Our task is to find the biaxial strain in the (0001) plane that brings the volume per atom of MgZnO2 (P3m1) to 11.94 Å³, within 0.01 Å³. Each trial is a calculation with PBEsol, run in VASP. Not every setting can be computed. The runs are limited to 0, +0.5, +1 and +1.5 %.

The first run, at 0 %, gives 11.86 Å³. Here the result is too low. Since stretching a crystal usually gives it more volume, we can tell where to look rather than guess. The next run uses +0.5 %, and it yields 11.91 Å³.

From the last two points, a straight line predicts the target at roughly +0.80 %. At +1 %, the nearest available setting, we get 11.95 Å³. That value is near enough to the target, so we stop after three runs.